## Finding a target minimum direct gap among crystals that contain silver

Which of 15 crystals that contain silver has a minimum direct gap of 2.03 eV, within 0.10 eV? I calculated the minimum direct gap with HSE06 in the unnamed code, one candidate at a time. The crystal structures come from an earlier relaxation with r2SCAN.

For all candidates, the mean atomic mass was known beforehand. It is listed here.

```
candidate                  mean atomic mass (u)
TlAgTe (Pnma)                             146.6
CdAg2SiTe4 (I-42m)                        108.3
Ag3PS4 (I-42m)                             60.4
AlAgS2 (I-42d)                             49.7
Ag2S3 (Fdd2)                               62.4
CuAgHgSnSe4 (I-4)                         100.8
ZnAgF3 (cubic perovskite)                  46.0
AlAgHg2Se4 (I-42m)                        106.5
TlAgTe (P4/nmm)                           146.6
AgPO3 (Fd-3m)                              37.4
AgNbO3 (Fd-3m)                             49.8
Al2CuAgTe4 (I-4)                           92.0
GaAgSnS4 (I-4)                             60.6
TaAgO3 (cubic perovskite)                  67.4
Zn2AlAgSe4 (I-42m)                         72.7
```

For crystals that contain silver, earlier results indicate that a higher mean atomic mass mostly goes with a smaller value of minimum direct gap, and I chose the candidates with this in mind.

For the first candidate, AlAgHg2Se4, the minimum direct gap is 0.96 eV.

The result lies below the target, so the next candidate was Zn2AlAgSe4, with a lower mean atomic mass of 72.7 u. Its result is 2.22 eV.

That is too high, so I turned next to a crystal with a higher mean atomic mass: Al2CuAgTe4, whose mean atomic mass is 92.0 u. It gives 2.07 eV.

So this is the crystal that the search was meant to find, reached after three runs.